Finding the right biaxial strain in the (0001) plane for a chosen volume per atom in HfSe2 (R-3m)

At which biaxial strain in the (0001) plane does the volume per atom of HfSe2 (R-3m) reach 25.1 Å³, give or take 0.1 Å³? Calculations with r2SCAN+D3(BJ) in VASP 6.6.1 can answer that. The possible settings are -3, -1.5, 0, +1.5 and +3 %. Runs at other values are not an option.

We start at 0 % and get 25.7 Å³. With the current value too high, we can use a simple physical fact. Stretching a crystal usually gives it more volume. Following this, the search moves to -1.5 % and obtains 25.1 Å³. That is within the tolerance, so the search ends here after two runs.